**Setting the biaxial strain in the (0001) plane to match a wanted mean nearest-neighbour distance for NiO2 (P-3m1)**

Goal of this workflow: a mean nearest-neighbour distance of 1.8778 Å (within 0.0008 Å) for NiO2 (P-3m1), reached by adjusting the biaxial strain in the (0001) plane. Each run is a PBE+D3(BJ) calculation in GPAW 26.7.0. The settings available for a run are -1, -0.5, 0, +0.5 and +1 %, and nothing in between.

At 0 %, the first calculation comes out at 1.8799 Å.

The current result is too high. It is known that stretching a crystal usually moves its atoms apart, so the search continues with −0.5 %. This gives 1.8760 Å.

The search ends without a match. The target 1.8778 Å lies between the results for −0.5 % and 0 %, which are neighbouring settings, but neither result is within the tolerance. The closest is −0.5 %, with 1.8760 Å. A straight line between the two results reaches the target at about −0.27 %.